**In search of the right thickness of a film with (100) faces: the band gap of Sc2GeTe4 (I-4m2)**

The aim here is to find the thickness of a film with (100) faces at which Sc2GeTe4 (I-4m2) attains a band gap of 0.428 eV, to within 0.002 eV. The answer comes from calculations with PBEsol, run in Quantum ESPRESSO 7.5. Within this study, a crystal can be computed at 5.8, 8.7, 11.7 and 14.6 Å only.

Starting at 11.7 Å gives a value of 0.434 eV.

Too high, then, though one run cannot tell which way to adjust. A second run at 14.6 Å produces 0.428 eV. The value is acceptably close to 0.428 eV, and no further runs are required.